The question here is at which pressure the lattice parameter a of Cu3SbP (P-6m2) reaches 3.9026 Å, within 0.0090 Å. We answer it with calculations using revPBE+D3(BJ) in VASP 6.6.1. Calculations are available only at the following settings: 0, 5, 10 and 15 GPa.

The search begins with a run at 5 GPa. The result is 3.8234 Å. At this point the result is too low. It is known that pressure usually shortens the lattice parameters. The search therefore continues with 0 GPa, and the value becomes 3.9012 Å. With this result the target of 3.9026 Å is met, and the search ends.